### Finding the thickness of a film with (001) faces that gives FeNi (Pmma) a target net spin moment per atom

The aim is to find the thickness of a film with (001) faces at which FeNi (Pmma) has a net spin moment per atom of 1.626 μB (tolerance 0.007 μB). Calculations were run with PBEsol in the unnamed code. The available settings are limited to 4.3, 8.6, 12.9 and 17.2 Å.

At 8.6 Å, the starting point, the result is 1.657 μB.

Too high so far. To establish the direction, a second point is taken at 12.9 Å, which yields 1.621 μB.

The result falls within the tolerance, which completes the search.